Among 12 crystals that contain selenium, we seek one whose Fermi velocity is 2.9 ×10⁵ m/s within 0.3 ×10⁵ m/s, calculating candidates one by one with LDA in FLEUR. The crystal structures had been relaxed beforehand with PBEsol.

For all candidates, the mean atomic mass is available beforehand:

```
candidate,structure,mean atomic mass (u)
LuSe,rock salt,127.0
VAgSeO,Pmm2,63.4
InSe,rock salt,96.9
InSe,CsCl type,96.9
BeCdTeSe,R3m,82.0
Cd2TeSe,P-6m2,107.8
MnCdSeS,R3m,69.6
NaTiSe2,R-3m,57.2
CoSe,NiAs type,69.0
CoPdSeO,R3m,65.1
Fe2SeS,P-6m2,55.7
Mn2SeS,P-6m2,55.2
```

Earlier results show a trend among crystals that contain selenium: the mean atomic mass and the Fermi velocity mostly rise together, so a higher mean atomic mass points to a higher Fermi velocity. The candidates are chosen accordingly.

For LuSe, the first candidate, the result is 8.7 ×10⁵ m/s. This is too high, so a crystal with a lower mean atomic mass is next: MnCdSeS, with 69.6 u. It gives 2.8 ×10⁵ m/s. This is the crystal sought, and the search ends.